The share of Na replaced by Ag giving Na3CuI4 (P-43m) a density of 3.39 g/cm³ (within 0.10 g/cm³) is sought. Each run uses r2SCAN in the unnamed plane-wave code. Runs are available only at 0, 33.3, 66.7 and 100 %.

At 66.7 %: 4.80 g/cm³.

Too high. One run does not show the direction, so a second run at 0 %: 3.38 g/cm³.

That meets the tolerance. No further runs needed.

Exactly 3.39 g/cm³ would lie near 0.5 %, interpolating between the runs.